Here is the search for a density of states near the Fermi level of 0.284 states/eV per atom, within 0.030 states/eV per atom, among 14 films that contain vanadium. The density of states near the Fermi level was calculated for one candidate at a time, with r2SCAN in the unnamed plane-wave code.

The candidates' mean nearest-neighbour distances, from calculations done earlier, are set out in this table:

```
candidate	crystal structure	film	mean nearest-neighbour distance (Å)
VRh8(100)	–	8 Å, Rh at the surface	2.57
ZrV2CN2(11-20)	P3m1	9.1 Å	1.97
VWN2(100)	Imm2	8.4 Å	2.05
VO2(100)	Pnma	4.6 Å	1.78
VRu(110)	CsCl type	8.4 Å	2.51
TiVC2(110)	P4/mmm	16.8 Å	2.07
HfNb2VC4(11-20)	R3m	4.7 Å	2.12
VMo4Si2Ge(101)	I4/mcm	8.6 Å	2.52
V2In(110)	I4/mmm	6.7 Å	2.50
VAl3(100)	I4/mmm	9.4 Å	2.64
TiVSi4(010)	Amm2	3.5 Å	2.41
TiVSi2Ge2(110)	F222	6.2 Å	2.43
TaV2MoC4(010)	C2/m	6.0 Å	1.99
V8N(100)	P4_2/mnm	8.6 Å	2.20
```

Within films that contain vanadium, earlier results point to a higher density of states near the Fermi level for those with a larger mean nearest-neighbour distance in most cases, so I used that as a guide.

1. TiVSi4(010) was calculated first and gave a density of states near the Fermi level of 0.710 states/eV per atom.
2. With the result too high, I turned to TaV2MoC4(010), which has a smaller mean nearest-neighbour distance (1.99 Å), and obtained 0.608 states/eV per atom.
3. That is too high, so the next candidate had a smaller mean nearest-neighbour distance: VO2(100), at 1.78 Å. It gave 0.271 states/eV per atom.

This crystal fits the target, so no further candidates needed checking.